## Looking through crystals of four elements for a crystal of the right effective electron mass

Here the search is over 16 crystals of four elements for an effective electron mass of 0.143 mₑ, allowing 0.030 mₑ. The calculations are done one at a time with PBE in GPAW 26.7.0. For each candidate we already have the band gap from earlier calculations:

```
candidate	structure	band gap (eV)
BaSrMg4P4	P-3m1	1.19
Na3Ta2NbO9	P-3m1	2.02
MgZnSnO4	Pmc2_1	1.78
ZnCd5Se5S	Pm	0.51
MgZnCdTe3	P3m1	0.93
CsGeI2Cl	Pmmm	1.83
ScAl2BiO6	R3	3.00
HfAl2GeO6	P4/mmm	2.02
AlInCu2O4	P2/m	0.88
HfPt2SnS8	C2/m	0.57
K4Si9Sn3P12	Pm	0.89
ZrHfTi2O8	Imm2	2.33
Ba2SrSn3O9	P-3m1	0.58
MgHg3Ge2Se8	C2	0.56
ScAlBi2O6	R3	2.95
Cs4SnPb3I12	Pm	2.21
```

For crystals of four elements, earlier results show that those with a larger band gap mostly have a larger effective electron mass. That helps decide which candidate to try next.

I started with ScAl2BiO6, whose effective electron mass comes out as 0.639 mₑ. Too high, so the next choice is MgZnSnO4, whose band gap is smaller at 1.78 eV. The result is 0.253 mₑ. Fitting a straight line to the last two results suggests a band gap of about 1.43 eV. Among the remaining candidates, BaSrMg4P4 (1.19 eV) is nearest, and it gives 0.510 mₑ. Against the trend, BaSrMg4P4 ends up further from the target. That means the band gap does not account for everything. Since the result is too high, I moved to a crystal with a smaller band gap, namely ZnCd5Se5S (0.51 eV), which gives 0.063 mₑ. A straight line through the last two results puts the target at a band gap of about 0.63 eV. Of the remaining candidates, Ba2SrSn3O9 is closest, at 0.58 eV, and it gives 0.153 mₑ. That is within tolerance, so this crystal is the answer to the search.